# Screening crystals of space group P-62m for a target elastic constant C12

Among 14 crystals of space group P-62m, we seek one whose elastic constant C12 equals 119.45 GPa within 5.00 GPa, evaluating the candidates one after another with MACE-MPA-0 in MACE 0.3.16. The candidates and their volumes per atom, known from earlier calculations, are listed below.

\begin{tabular}{lr}
\hline
candidate & volume per atom (Å³) \\
\hline
LiAg2 & 16.9 \\
VFeB & 9.2 \\
FeMoB & 10.2 \\
Cu2Si & 12.3 \\
HfRuB & 13.2 \\
Pd6Si2Ge & 14.8 \\
Pd6SiGe2 & 15.1 \\
HfFeB & 11.8 \\
CoMoGe & 13.3 \\
TiNiSi & 13.2 \\
Li6FePb2 & 19.5 \\
Hf3Sb2S3 & 22.5 \\
Ti3Co3Si2Sn & 14.2 \\
LaRhSb & 23.3 \\
\hline
\end{tabular}

Among crystals of space group P-62m, a larger volume per atom has mostly gone with a lower elastic constant C12 in earlier results, which helped direct the search. Starting with Li6FePb2, the calculated elastic constant C12 is 12.21 GPa. The value falls short of the target, so the next candidate has a smaller volume per atom. This is VFeB, with 9.2 Å³, and it gives 129.10 GPa. Following a linear estimate of about 10.1 Å³ for the volume per atom, we choose FeMoB, the closest remaining candidate at 10.2 Å³, and obtain 138.47 GPa. The result for FeMoB runs against the rule of thumb and away from the target, indicating that the volume per atom does not fully determine it. The search proceeds. With the result too high, the search moves to HfFeB, whose volume per atom of 11.8 Å³ is larger, and obtains 116.28 GPa. Its value matches the target of 119.45 GPa within the tolerance, so this crystal is the one the search was looking for.